Which of these 12 crystals that contain aluminium has an elastic constant C33 of 136.2 GPa, within 5.0 GPa? We calculate the elastic constant C33 for one candidate at a time, using EAM in LAMMPS.

The table below lists the mean nearest-neighbour distance for each candidate, taken from earlier calculations.

\begin{tabular}{lrr}
\hline
candidate & structure & mean nearest-neighbour distance (Å) \\
\hline
Al2CoNi & I4/mmm & 2.46 \\
Al3Cu3Ag & R3m & 2.66 \\
Ti7Al4Cu3 & P4mm & 2.78 \\
AlCo2Ag & P-6m2 & 2.69 \\
AlCuPt2 & P3m1 & 2.65 \\
Al4Pt & I4/mmm & 2.79 \\
Al5Co & P4/mmm & 2.75 \\
Al3CoNi & R3m & 2.49 \\
Al7Ag & P-6m2 & 2.83 \\
AlCoAg & P3m1 & 2.68 \\
Ta2Al5Cu & P4/mmm & 2.67 \\
Al3Cu5 & P-6m2 & 2.46 \\
\hline
\end{tabular}

Earlier results for crystals that contain aluminium show that those with a larger mean nearest-neighbour distance mostly have a lower elastic constant C33. We use this to guide our choice.

We start with AlCo2Ag. Its elastic constant C33 comes out as 199.9 GPa. We are above the target, which points to a larger mean nearest-neighbour distance. The next candidate is Al7Ag, with a mean nearest-neighbour distance of 2.83 Å, and it gives 134.3 GPa. This crystal meets the target of 136.2 GPa, so no more candidates need to be checked. In total the search took two runs.